### Screening of crystals that contain magnesium for a target effective electron mass

Which of 12 crystals that contain magnesium has an effective electron mass of 0.16 mₑ, within 0.01 mₑ, is determined by calculating the effective electron mass for one candidate at a time with PBEsol in SIESTA. The calculations were performed on structures relaxed in advance with r2SCAN. Values of minimum direct gap from earlier calculations are available for all candidates. They are given below.

```
candidate,structure,minimum direct gap (eV)
MgZnCd2Te4,Pm,1.032
MgCd5S6,P31m,1.542
Mg2ZrHfO6,P4/mmm,1.103
Mg2Ge2Sb3P,C2,0.476
Mg4PbTe4Se,R3m,1.628
Mg2TaSb3O12,Cmm2,1.774
Mg4Hg2SeS5,P3m1,0.572
MgZn4O5,Imm2,1.155
Mg5Zn2O7,C2/m,3.646
Mg2Sb3AsO12,Cmm2,0.914
Mg3Zn2O5,R-3m,2.921
MgZn7Se2S6,P3m1,1.731
```

Among crystals that contain magnesium, a larger minimum direct gap has mostly gone with a larger effective electron mass in earlier results. The choice of candidate is guided by this.

A value of 0.06 mₑ is calculated for the first candidate, Mg2Ge2Sb3P.

With the result too low, MgZnCd2Te4 is calculated next, as its minimum direct gap of 1.032 eV is larger. The value obtained is 0.09 mₑ.

As the last value lies below the target, MgCd5S6, with a larger minimum direct gap of 1.542 eV, follows. It yields 0.15 mₑ.

This result is close enough to 0.16 mₑ, and the crystal is taken as the one sought. In total, three runs were made.